# Screening crystals of two elements for a target maximum zone-centre phonon frequency without LO shift

Which of these 10 crystals of two elements has a maximum zone-centre phonon frequency without LO shift of 1255.0 cm⁻¹, within 20.0 cm⁻¹? The maximum zone-centre phonon frequency without LO shift is calculated with GFN1-xTB in tblite 0.8.0, one candidate at a time.

Here is the mean atomic mass of every candidate, known beforehand:

<table>
<tr><th>candidate</th><th>structure</th><th>mean atomic mass (u)</th></tr>
<tr><td>GeC</td><td>P6_3mc</td><td>42</td></tr>
<tr><td>Ge3C</td><td>P2_1/m</td><td>57</td></tr>
<tr><td>SiSn</td><td>wurtzite</td><td>73</td></tr>
<tr><td>AlP</td><td>zinc blende</td><td>29</td></tr>
<tr><td>Si2Sn3</td><td>R3m</td><td>82</td></tr>
<tr><td>Si5Ge3</td><td>Cmm2</td><td>45</td></tr>
<tr><td>Si3Sn5</td><td>R3m</td><td>85</td></tr>
<tr><td>BN</td><td>Fmm2</td><td>12</td></tr>
<tr><td>GaAs</td><td>Pa-3</td><td>72</td></tr>
<tr><td>BP</td><td>Fmm2</td><td>21</td></tr>
</table>

In earlier results for crystals of two elements, the ones with a higher mean atomic mass have mostly had a lower maximum zone-centre phonon frequency without LO shift. We use this to pick the next candidate.

We start with BP, which gives 916.6 cm⁻¹. Too low. We move to a lower mean atomic mass and try BN (12 u), which gives 1255.1 cm⁻¹. That fits, so the search stops with this crystal.